I look for an effective electron mass of 0.23 mₑ, within 0.05 mₑ, among 13 crystals of space group P-4m2. The calculations are done with PBE in VASP 6.6.1, one crystal at a time.

The table below lists the band gap of every candidate, taken from earlier calculations.

```
candidate	band gap (eV)
Cs2Sr2I3Cl3	3.93
Be2TeS	1.65
Mg4Te3S	2.08
Cd4Te3S	0.51
ZrHfS4	0.83
Nb2AsPO10	3.23
Cs2Ge2I3Cl3	0.77
AlInB2N4	1.71
Zr2HfTiO8	2.29
GeSnC14	1.67
AlGaIn2P4	1.14
Cd2SeS	0.70
Hf2Si4GeSnO16	1.44
```

Earlier results for crystals of space group P-4m2 show that those with a larger band gap mostly have a larger effective electron mass. I use this to guide my choice. Starting with Cd4Te3S, I get 0.06 mₑ. Too low, then. I move to ZrHfS4, whose band gap is larger at 0.83 eV, and get 0.52 mₑ. Drawing a straight line through the two latest points, I expect the target at a band gap of about 0.63 eV. I take Cd2SeS, at 0.70 eV, the nearest one left, and obtain 0.08 mₑ. Since the value lies below the target, I choose a crystal with a larger band gap. This is Cs2Ge2I3Cl3 (0.77 eV), which gives 0.18 mₑ. That meets the target 0.23 mₑ within the tolerance, so the search ends with this crystal.